Which of the crystals of three elements has the shear modulus we are after?

Which of 8 crystals of three elements has a shear modulus of 92.96 GPa, within 3.00 GPa? To find out, we calculate the shear modulus with PBEsol+U in VASP, one candidate at a time. We can start from earlier results, which give the following values of mean nearest-neighbour distance for the candidates.

<table>
<tr><th>candidate</th><th>structure</th><th>mean nearest-neighbour distance (Å)</th></tr>
<tr><td>SiGeO4</td><td>Cmmm</td><td>1.81</td></tr>
<tr><td>FeSbI</td><td>Pmn2_1</td><td>2.54</td></tr>
<tr><td>ScNiSb</td><td>half-Heusler</td><td>2.59</td></tr>
<tr><td>Zn2TeSe</td><td>P3m1</td><td>2.46</td></tr>
<tr><td>FeAsI</td><td>Pmn2_1</td><td>2.43</td></tr>
<tr><td>ScNiP</td><td>half-Heusler</td><td>2.41</td></tr>
<tr><td>CrPbO3</td><td>cubic perovskite</td><td>2.08</td></tr>
<tr><td>CuAgSe</td><td>Cmcm</td><td>2.42</td></tr>
</table>

Earlier results for crystals of three elements offer a useful guide: those with a larger mean nearest-neighbour distance mostly have a lower shear modulus. CuAgSe goes first, and its shear modulus comes out at 14.43 GPa. The result is below the target, so we turn to a crystal with a smaller mean nearest-neighbour distance, namely SiGeO4 (1.81 Å), which gives 165.70 GPa. Drawing a straight line through the last two points suggests a mean nearest-neighbour distance of roughly 2.10 Å. The nearest remaining candidate is CrPbO3 (2.08 Å), which gives 57.36 GPa. So the search closes without a find. To reach the target of 92.96 GPa, the guiding rule and the numbers gathered so far call for a mean nearest-neighbour distance between 1.81 Å and 2.08 Å. None of the candidates left to try sits there, and the nearest value we saw was 57.36 GPa, for CrPbO3.